Searching crystals that contain silicon for a given volume per atom

We seek, among 16 crystals that contain silicon, a crystal whose volume per atom is 10.016 Å³, to within 0.400 Å³. Candidates are calculated one after another with revPBE in SIESTA.

The following table gives the known mean atomic mass of each candidate.

```json
[
  {"candidate": "HfSiC2", "structure": "P6_3mc", "mean atomic mass (u)": 57.6},
  {"candidate": "Zr3SiO8", "structure": "Immm", "mean atomic mass (u)": 35.8},
  {"candidate": "TaCr3Si4", "structure": "R3", "mean atomic mass (u)": 56.2},
  {"candidate": "CdSi2GeO7", "structure": "C2", "mean atomic mass (u)": 32.1},
  {"candidate": "Si3N4", "structure": "I-43d", "mean atomic mass (u)": 20.0},
  {"candidate": "Hf3SiO8", "structure": "P-43m", "mean atomic mass (u)": 57.6},
  {"candidate": "HfCo2Si2", "structure": "I4/mmm", "mean atomic mass (u)": 70.5},
  {"candidate": "LaNiPtSi2", "structure": "I4mm", "mean atomic mass (u)": 89.8},
  {"candidate": "Ca3SiO", "structure": "Pm-3m", "mean atomic mass (u)": 32.9},
  {"candidate": "HfSiSnO6", "structure": "P222_1", "mean atomic mass (u)": 46.8},
  {"candidate": "Si2GeSn", "structure": "P3m1", "mean atomic mass (u)": 61.9},
  {"candidate": "Nb2Si3C5", "structure": "R3m", "mean atomic mass (u)": 33.0},
  {"candidate": "CoNi2Si6", "structure": "P-3m1", "mean atomic mass (u)": 38.3},
  {"candidate": "YZnSiN3", "structure": "Cc", "mean atomic mass (u)": 37.4},
  {"candidate": "SiO2", "structure": "P3_221", "mean atomic mass (u)": 20.0},
  {"candidate": "Ni2PtIrSi4", "structure": "Pm", "mean atomic mass (u)": 77.1}
]
```

Earlier results for crystals that contain silicon show that those with a higher mean atomic mass mostly have a larger volume per atom. This trend guides the choice of the next candidate. The first candidate is YZnSiN3. Its volume per atom comes out as 12.879 Å³. Since the value is too high, the next candidate should have a lower mean atomic mass. For Si3N4 (20.0 u), the result is 9.912 Å³. The tolerance is satisfied. The search ends with this crystal.